# Ga6As5P (Cm): determination of the biaxial strain in the (001) plane that yields a specified minimum direct gap

At which biaxial strain in the (001) plane does Ga6As5P (Cm) attain a minimum direct gap of 1.012 eV, within 0.008 eV? The question was addressed by a series of r2SCAN+D3(BJ) calculations in GPAW. Prior to these calculations, the structures had been relaxed using PBE. No settings other than -2.25, -1.5, -0.75 and 0 % are accessible in the calculations.

The search was started at 0 %, where a value of 0.887 eV was obtained. A value that was too low was obtained with the first run, which used an extreme setting. Settings on one side only are left to be tried. -0.75 % was run next and yielded 0.954 eV.

From a straight line through the last two points, the target is expected at approximately -1.40 %, so the nearest available setting, -1.5 %, was used next, giving 1.010 eV. This is within the tolerance of the target, and the search was ended after three runs.